### A search over crystals that contain tin for a target volume per atom

We have 11 crystals that contain tin. We want one with a volume per atom of 10.150 Å³, give or take 0.600 Å³. Each candidate is calculated separately with CHGNet 0.3.0+D3(BJ) in the chgnet package. The mean atomic mass is available for all candidates. Here are the values:

| candidate | structure | mean atomic mass (u) |
|---|---|---|
| CdCu2SnSe4 | I-42m | 84.3 |
| ZrSnSe3S | P3m1 | 79.8 |
| MgCdSnO3 | P4mm | 50.6 |
| CdCu2SnTe4 | I-42m | 108.6 |
| Zn2SiSnO6 | R3 | 37.4 |
| ZrSnS4 | P2/m | 56.4 |
| SnO2 | CdI2 type | 50.2 |
| SnSiO4 | Cmmm | 35.1 |
| Sr2TiSnO6 | I4/m | 43.8 |
| ZrSnPb2O6 | R3m | 72.0 |
| HfSn3S8 | P-3m1 | 65.9 |

We can lean on earlier results for crystals that contain tin. In those, the volume per atom is mostly larger where the mean atomic mass is higher. So we pick candidates with that in mind.

The first candidate is Sr2TiSnO6. Its volume per atom comes out at 12.692 Å³. That is too high. So we want a crystal whose mean atomic mass is lower. We take SnSiO4, with a mean atomic mass of 35.1 u. It gives 9.984 Å³. That is close enough to the target. This crystal is the one, and it took two runs to find.